Calculations with SevenNet-0 in SevenNet, made for one candidate at a time, are used to identify which of 10 crystals of space group P1 has a transverse speed of sound of 1.6 km/s, within 0.1 km/s. For all candidates, the mean atomic mass is known already, as listed here.

```
candidate      mean atomic mass (u)
La3Y3TaNbO14                  53.70
Na8TiSiO8                     21.55
Ga2CuAgTeSe3                  84.42
AlGaInSb3                     96.13
Li3AlGa2SO5                   24.94
Zn4Sn4Sb2AsP5                 75.60
SiGe2SnO8                     35.00
Li8SeS3O16                    17.38
ZrHf2Si3O12                   40.25
TiSi2GeN4O2                   26.47
```

Guided by earlier results for crystals of space group P1, in which a higher mean atomic mass mostly came with a lower transverse speed of sound, the search picks its candidates accordingly.

1. First in line is Li8SeS3O16. Its calculated transverse speed of sound is 2.7 km/s.
2. The value is above the target. Moving to a higher mean atomic mass, the search turns to La3Y3TaNbO14 (53.70 u), which gives 3.2 km/s.
3. The result for La3Y3TaNbO14 moved away from the target, against the rule of thumb, so the mean atomic mass is not all that determines the outcome. The search continues. Because the last result is too high, AlGaInSb3 is chosen next for its higher mean atomic mass, 96.13 u. It yields 1.5 km/s.

Since its value falls within the tolerance, this crystal is the one sought.